The question is which of 14 crystals of space group I-4 has a band gap of 1.7 eV, within 0.2 eV. The band gap is calculated with PBE0 in VASP, one candidate at a time. All structures used here had previously been relaxed with r2SCAN.

The mean atomic mass of each candidate is already known and is listed below.

| candidate | mean atomic mass (u) |
|---|---|
| Zr2HfTiO8 | 44.7 |
| Sc2CdTe4 | 101.8 |
| TiHg2Se4 | 109.3 |
| Cd2SiGeP4 | 56.2 |
| MgAg2GeSe4 | 78.6 |
| GaAsS4 | 45.5 |
| MgAg2SnSe4 | 84.3 |
| CaZrTiPbO6 | 48.2 |
| MgCdGe2As4 | 72.7 |
| AlAsS4 | 38.4 |
| Cu2HgSiTe4 | 108.3 |
| ZrHfTi2O8 | 41.1 |
| InAsS4 | 53.0 |
| Cu2ZnSnSe4 | 78.4 |

Among crystals of space group I-4, a higher mean atomic mass has mostly come with a smaller band gap in earlier results, which guides the selection. The first candidate is Zr2HfTiO8, with a band gap of 5.8 eV. Since the result lies above the target, the next candidate should have a higher mean atomic mass. The choice is Cu2HgSiTe4 (108.3 u), giving 1.7 eV. This crystal matches the target, and the search ends here.